Here the task is to find, among 8 crystals that contain nickel, a crystal whose Fermi velocity is 5.71 ×10⁵ m/s, with a tolerance of 0.10 ×10⁵ m/s. Each candidate is calculated separately with PBE+D3(BJ), running VASP 6.6.1.

For every candidate the mean atomic mass is known in advance, as the following table shows.

```
candidate  structure  mean atomic mass (u)
NiPtSe2          R3m                102.93
ZnNiBrN          R3m                 54.50
NiS           P4/nmm                 45.38
NiPtTe2          R3m                127.24
NiTeSe          P3m1                 88.42
Ni2TeS           R3m                 69.26
NiSe          P4/nmm                 68.83
NiPtS2           R3m                 79.47
```

Within crystals that contain nickel, earlier results point to a trend: the mean atomic mass and the Fermi velocity mostly increase together. I choose the next candidate with this in mind.

The first candidate is NiPtS2. It gives 4.99 ×10⁵ m/s. That is too low, so I turn to a crystal with a higher mean atomic mass: NiTeSe, at 88.42 u. It gives 5.62 ×10⁵ m/s. This is close enough to the target of 5.71 ×10⁵ m/s, so I stop here with this crystal after two runs.